Locating a crystal with a set Grüneisen parameter among crystals that contain beryllium

Among 13 crystals that contain beryllium, a Grüneisen parameter of 2.745, within 0.020, is sought. Each candidate is calculated in turn with PET-OMAD-S in UPET. Values of the bulk modulus, taken from earlier calculations, are listed for all candidates.

```
candidate     structure  bulk modulus (GPa)
BeAu          CsCl type              153.40
BeS         zinc blende               92.64
Be2C       antifluorite              194.62
ZnBeTeSe            R3m               59.57
BeTe        zinc blende               58.28
BeF2             P3_121               19.12
Hf3Be          P6_3/mmc               99.17
Be2TeSe           P-4m2               66.79
Be4Te3S           P-43m               63.31
MgBeSe2            P3m1               56.71
Be2TeS            P-4m2               72.00
Be2SeS            P-4m2               83.62
ZnBeS2            P-4m2               84.03
```

Within crystals that contain beryllium, earlier results show bulk modulus and Grüneisen parameter mostly rising together, a higher bulk modulus with a larger Grüneisen parameter. This guides the search.

For MgBeSe2, the first candidate, the Grüneisen parameter is 0.712. The result lies below the target, so BeAu is tried next, as its bulk modulus is higher (153.40 GPa). It gives 2.746. This meets the target within the tolerance, so the search ends here with this crystal.